At what biaxial strain in its plane does the mean nearest-neighbour distance of HfTiTe2Se2 (single layer) reach 2.664 Å, within 0.001 Å? Calculations with PBE in GPAW answer this question. The settings open to calculation are -2, -1, 0, +1 and +2 %.

A first calculation at 0 % gives 2.670 Å.

The current value is too high. Since stretching a crystal usually moves its atoms apart, the setting should move accordingly. The next run uses −1 %. Its value is 2.663 Å.

With this result the target is met within the tolerance. In total the search took two runs.